**Adjustment of the biaxial strain in the (10-10) plane to reach a chosen mean nearest-neighbour distance for Al3InP4 (R3m)**

The aim here is to find the biaxial strain in the (10-10) plane at which Al3InP4 (R3m) has a mean nearest-neighbour distance of 2.382 Å, within 0.001 Å, using WC calculations in SIESTA. The workflow supports runs at the following settings only: -0.75, 0, +0.75 and +1.5 %.

A first calculation at +0.75 % returns 2.402 Å. Because stretching a crystal usually moves its atoms apart and the current value is too high, the workflow selects 0 % as the next setting. It returns 2.393 Å. The last two runs, joined by a straight line, point to about -0.92 %. Running at the nearest available setting, -0.75 %, gives 2.383 Å. With this value inside the tolerance, the workflow finishes.